### Search among crystals of space group Cmmm for a target density

The target is a density of 3.83 g/cm³, within 0.20 g/cm³. The candidates are 11 crystals of space group Cmmm. Each run uses LDA in CP2K on one candidate.

The mean atomic mass is known for all candidates. The table lists it.

```json
[
  {"candidate": "GeSn3O8", "mean atomic mass (u)": 46.4},
  {"candidate": "BiSbO4", "mean atomic mass (u)": 65.8},
  {"candidate": "SnPb3S4", "mean atomic mass (u)": 108.6},
  {"candidate": "TiSiO4", "mean atomic mass (u)": 23.3},
  {"candidate": "SnPb3Te4", "mean atomic mass (u)": 156.3},
  {"candidate": "SnPb3Se4", "mean atomic mass (u)": 132.0},
  {"candidate": "TiSiN2F2", "mean atomic mass (u)": 23.7},
  {"candidate": "ZnCdO2", "mean atomic mass (u)": 52.4},
  {"candidate": "LaNi2Cu3", "mean atomic mass (u)": 74.5},
  {"candidate": "Rb2Sn2BrCl5", "mean atomic mass (u)": 66.6},
  {"candidate": "Cd2SnPbS4", "mean atomic mass (u)": 84.9}
]
```

Within crystals of space group Cmmm, the density is mostly higher where the mean atomic mass is higher. This rule from earlier results directs the search.

Candidate 1 is Cd2SnPbS4, with a density of 6.53 g/cm³. Too high a value calls for a lower mean atomic mass. The next candidate is TiSiN2F2, at 23.7 u. The result is 3.77 g/cm³. The target of 3.83 g/cm³ is reached within the tolerance. This crystal is the answer, found after two runs.